Calculations with PBEsol, run in the unnamed code, are used to find the thickness of a film with (110) faces that gives SrAg2 (Imma) a mean nearest-neighbour distance of 2.8380 Å within 0.0030 Å. The available settings are limited to 4, 6, 8 and 10.1 Å, and no runs can be made at other values.

A first run is made at 8 Å. It gives 2.8939 Å. As the value is above the target and one run cannot show the direction, the next run is at 10.1 Å. The result is 2.8974 Å. The last step led away from the target. Turning to the other side, the run at 6 Å gives 2.8873 Å. Going further in the same direction, to 4 Å, gives 2.8399 Å. The result lies within the tolerance of the target value, so the search is complete after four runs.